## Effect of biaxial strain in the (0001) plane on the maximum zone-centre phonon frequency without LO shift of Ba2LaSbO6 (R-3)

The target is a maximum zone-centre phonon frequency without LO shift of 707 cm⁻¹ for Ba2LaSbO6 (R-3), within 1 cm⁻¹. To find the biaxial strain in the (0001) plane that gives it, runs with PBEsol in Quantum ESPRESSO 7.5 were made. Calculations can only be run at -1.5, -1, -0.5 and 0 %.

The search begins at −1 %, which gives 713 cm⁻¹. Too high so far. A single run cannot show the direction, so the next run is at 0 %, which gives 700 cm⁻¹.

Drawing a straight line through the last two results puts the target near −0.54 %, so the next run is at −0.5 %. It gives 707 cm⁻¹. Since the result falls within the tolerance of the target, the search ends.